Here are 12 crystals that contain magnesium. We want one whose minimum direct gap comes to 2.91 eV, within 0.20 eV. Candidates are calculated one after another with LDA in VASP. The following table shows the mean nearest-neighbour distance of each candidate. These values come from earlier calculations.

```
candidate,mean nearest-neighbour distance (Å)
MgGeN2 (Pna2_1),1.8993
MgRh2O4 (spinel),1.9996
MgSn2Br6 (P-31m),2.7149
MgZnF4 (Cmmm),1.9643
MgZrN2 (P3m1),2.0643
Mg2ZrGeO6 (R3),1.9410
MgHgTe2 (R3m),2.7714
MgHgSe2 (P3m1),2.5763
MgZn5Se6 (P3m1),2.4266
MgZnCd2Te4 (Amm2),2.6867
MgZn3Pb2Se6 (P31m),2.5109
MgZn2S3 (Imm2),2.3168
```

Among crystals that contain magnesium, a larger mean nearest-neighbour distance usually goes with a smaller minimum direct gap. The search uses this as a guide.

We start with MgRh2O4. The calculation gives 1.04 eV.

The result falls short. We turn to a crystal with a smaller mean nearest-neighbour distance: MgGeN2, at 1.8993 Å. Its result is 2.97 eV.

The result falls within the tolerance. This is the crystal the search set out to find.